## Selection of crystals that contain fluorine by minimum direct gap

The task is to identify which of 14 crystals that contain fluorine has a minimum direct gap of 5.960 eV, within 0.200 eV. The minimum direct gap is calculated for one candidate at a time with PBEsol in SIESTA 5.4.2. For each candidate, the formation energy is already known from previous calculations and is listed below.

| candidate | formation energy (eV/atom) |
|---|---|
| GeF3 (Fm-3m) | -2.21 |
| PbF3 (Fm-3m) | -2.05 |
| CaF2 (Pmc2_1) | -3.88 |
| KScF4 (I-4m2) | -3.57 |
| TiZnF6 (R-3) | -3.13 |
| LiHF2 (R-3m) | -2.44 |
| La2BrNF2 (P-6m2) | -3.02 |
| CaZnF4 (Cmmm) | -3.22 |
| InHF2 (P4/mmm) | -1.59 |
| Sc2BrNF2 (P-6m2) | -2.88 |
| Na2YTe2F (Cmmm) | -1.70 |
| Pb2ClF3 (R3m) | -2.10 |
| SiPbF6 (R-3) | -2.92 |
| Cs2GeF6 (Fm-3m) | -2.90 |

Among crystals that contain fluorine, a higher formation energy has in earlier results mostly gone with a smaller minimum direct gap. The choice of candidates is guided accordingly. A first calculation, for Na2YTe2F, gives 1.186 eV. To raise the result, the next crystal has a lower formation energy: TiZnF6, at -3.13 eV/atom. Its calculation gives 4.462 eV. From a straight line through the previous two results, the target should lie at a formation energy of about -3.78 eV/atom. The nearest remaining crystal, CaF2 at -3.88 eV/atom, gives 6.604 eV. A linear estimate from the last two results places the target near a formation energy of -3.65 eV/atom. The closest remaining candidate is KScF4, at -3.57 eV/atom. Its result is 5.944 eV. The search is therefore complete, with this crystal as the result after four runs.